The aim here is to find the biaxial strain in the (111) plane at which C (diamond) has an in-plane stress of -10.7 GPa, within 2.0 GPa, using non-SCC DFTB calculations in DFTB+. No intermediate settings are available, as runs are limited to -1.5, -0.75, +0.75 and +1.5 %.

We start at +0.75 %, which gives 9.8 GPa. At this point the result is too high. It is known that more stretching needs more tensile stress, so the search moves to -1.5 %, obtaining -22.3 GPa. A linear estimate from the last two results puts the target at roughly -0.69 %, so the next run is at -0.75 %. It gives -10.7 GPa. That is within the tolerance of the target value, and no further runs are needed.